Calculations with SevenNet-0 in SevenNet 0.13.0 were used to determine at which biaxial strain in the (11-20) plane the in-plane stress of Si4GeSnC4 (P3m1) came to 2.03 GPa, within 0.40 GPa. Runs were possible at -1.6, -0.8, +0.8 and +1.6 % and at no intermediate or further settings.

The search began at +1.6 %, which gave 4.10 GPa.

The result up to this point had been too high. As more stretching needs more tensile stress, −0.8 % lay on the side that should correct this, and it gave −2.18 GPa.

Drawing a straight line through the last two results placed the target near +0.81 %. The closest setting available was +0.8 %, and it gave 2.08 GPa.

The result lay within the tolerance of the target, so the search for 2.03 GPa was complete after three runs.

Each run described above appears in the table below, ordered by when it was made.

| strain (%) | in-plane stress (GPa) |
|---|---|
| 1.6 | 4.10 |
| −0.8 | −2.18 |
| 0.8 | 2.08 |